### Matching a given minimum direct gap among crystals of space group Cm that contain arsenic

The aim is to find which of 10 crystals of space group Cm that contain arsenic has a minimum direct gap of 1.17 eV, within 0.03 eV. The minimum direct gap is calculated for one candidate at a time with LDA in VASP 6.6.1. The candidates and their mean nearest-neighbour distances, taken from earlier calculations, are as follows.

| candidate | mean nearest-neighbour distance (Å) |
|---|---|
| GaB2AsN2 | 1.7078 |
| B4SbAs3 | 2.0698 |
| Ga2In4As3P3 | 2.4664 |
| Al3GaSbAs3 | 2.4581 |
| AlGa6InAs6P2 | 2.4016 |
| AlGa5AsP5 | 2.2975 |
| LiAsSe2 | 2.4591 |
| AlIn3As4 | 2.5271 |
| AlIn2As2P | 2.4431 |
| GaAl3As4 | 2.4371 |

The choice was guided by a trend found in earlier results for crystals of space group Cm that contain arsenic: where the mean nearest-neighbour distance is larger, the minimum direct gap is mostly smaller.

The search begins with LiAsSe2, which gives 0.49 eV. The result lies below the target, so B4SbAs3, whose mean nearest-neighbour distance is smaller at 2.0698 Å, is calculated next. It yields 1.19 eV. This crystal is therefore the one sought.